Which of 8 crystals that contain hafnium has a band gap of 1.73 eV, within 0.10 eV? The band gap is calculated with PBEsol in GPAW for one candidate at a time. For each candidate, the formation energy is already available from earlier calculations. Values are listed below.

```
candidate             formation energy (eV/atom)
Zr3HfO8 (P1)                               -3.56
Hf2TiO6 (P-3m1)                            -3.27
HfTiSn2O8 (P-1)                            -2.49
ZrHfCo4Si4 (Cmmm)                          -0.85
HfTaVC3 (P3m1)                             -0.69
NaHfNbPbO6 (F-43m)                         -2.54
Hf4CN (Cmmm)                               -1.01
Hf3Ti2Si3 (P6_3/mcm)                       -0.89
```

The choice relies on earlier results for crystals that contain hafnium: where the formation energy is higher, the band gap is mostly smaller. First candidate: ZrHfCo4Si4. Its band gap is 0.00 eV. Below target. HfTiSn2O8, whose formation energy is lower at -2.49 eV/atom, gives 2.06 eV. A candidate with a higher formation energy should bring the value down. The next one is Hf4CN, whose formation energy is -1.01 eV/atom, and it gives 0.00 eV. The search ended without a match. The results so far and the search rule place the wanted formation energy between -2.49 eV/atom and -1.01 eV/atom. No untried candidate falls in that range. The closest result was for HfTiSn2O8, at 2.06 eV.